Biaxial strain in the (0001) plane needed for a given volume per atom in VMoS4 (P-6m2)

Target for VMoS4 (P-6m2): volume per atom of 16.732 Å³, tolerance 0.020 Å³. The setting varied is biaxial strain in the (0001) plane. Calculations use PBE+D3(BJ) in GPAW 26.7.0. We can compute at -0.5, 0, +0.5 and +1 %, and at no setting in between.

The first calculation, at 0 %, returns 16.873 Å³. As stretching a crystal usually gives it more volume, a value that is too high calls for a step toward −0.5 %. That run gives 16.721 Å³. This result is close enough to 16.732 Å³, and the search ends. Interpolated setting for exactly 16.732 Å³: about −0.464 %.